Using Quantum ESPRESSO 7.5 with PBEsol, we search for the biaxial strain in the (001) plane at which the mean nearest-neighbour distance of GaAs (zinc blende) equals 2.4520 Å to within 0.0020 Å. Calculations can be run only at the settings -1.2, 0, +1.2 and +2.4 %.

The first run, at +1.2 %, gives 2.4620 Å.

We know that stretching a crystal usually moves its atoms apart. With the current value too high, this points to 0 % as the next setting, and the run there gives 2.4512 Å.

This meets the target: at 0 % the value is 2.4512 Å, against the target of 2.4520 Å. The search took two runs.

By interpolation between the runs, the exact value 2.4520 Å corresponds to about +0.09 %.